We want the lattice parameter a of FeCoNi2 (F-43m) at 5.58 Å, within 0.01 Å, and need the pressure that gets us there. Method: EAM, program: LAMMPS. The available settings are limited to 0, 3, 6 and 9 GPa, and the answer must be sought among these.

The first run, at 0 GPa, gives 5.66 Å. With the value too high and knowing that pressure usually shortens the lattice parameters, we step over to 3 GPa. That run gives 5.62 Å. The linear estimate says about 6.0 GPa. We ran the nearest available setting, 6 GPa, and got 5.58 Å. That is within the tolerance, so the search stops here after three runs.